One at a time, 11 crystals of space group P4/mmm are calculated with PBE in SIESTA until one shows an effective electron mass of 0.50 mₑ, within 0.01 mₑ. The structures used here had been relaxed beforehand with r2SCAN. Earlier calculations provide the band gap for every candidate, as collected in the following table.

| candidate | band gap (eV) |
|---|---|
| Ba2HfPbO6 | 0.32 |
| Cs2ZnPbBr6 | 1.12 |
| Ba2ZrPbO6 | 0.36 |
| SrSn2PbO6 | 1.13 |
| BaHf2PbO6 | 3.47 |
| BaCaZr2O6 | 3.17 |
| BaHfSO2 | 1.99 |
| Ba2TaInO6 | 0.81 |
| Mg2ScNbO6 | 0.98 |
| HfPbSO2 | 1.43 |
| Ba2TiPbO6 | 0.64 |

For crystals of space group P4/mmm, earlier results indicate that the effective electron mass is mostly larger where the band gap is larger. The search uses this as a guide.

The search starts with Mg2ScNbO6, which gives 0.30 mₑ. With the result below the target, BaHfSO2 is chosen for its larger band gap of 1.99 eV. It gives 0.38 mₑ. Next, because the value is too low, comes BaCaZr2O6, whose band gap of 3.17 eV is larger. Its result is 0.50 mₑ. Since this is within the tolerance of the target value, this crystal is the one that was looked for, found after three runs.